Sought is the one among 13 crystals of two elements whose band gap equals 2.38 eV within 0.30 eV. Each candidate is calculated in turn with evGW0@r2SCAN using VASP 6.6.1. The crystal structures were relaxed with r2SCAN before these calculations.

The mean atomic mass, already known, is listed for each candidate below.

```
candidate     structure  mean atomic mass (u)
ZnS                 R3m                 48.72
Al2O3              C2/m                 20.39
ZnS         zinc blende                 48.72
Si4Sn              C2/m                 46.21
MgS            P4_2/mnm                 28.18
Mg2Si      antifluorite                 25.56
MgTe           P4_2/mnm                 75.95
AuP2             P2_1/c                 86.31
In2O3              C2/m                 55.53
Ag2S               Cmcm                 82.60
Ga2O3              C2/m                 37.49
SiO2             C222_1                 20.03
BiO2               C2/c                 80.33
```

Earlier results for crystals of two elements show that those with a higher mean atomic mass mostly have a smaller band gap. This guides the choice of candidates. A first calculation, for ZnS (R3m), yields a band gap of 3.77 eV. Since the result is too high, the next candidate has a higher mean atomic mass. In2O3, with 55.53 u, gives 2.37 eV. The target of 2.38 eV is met within the tolerance by this crystal, and no further candidates are needed.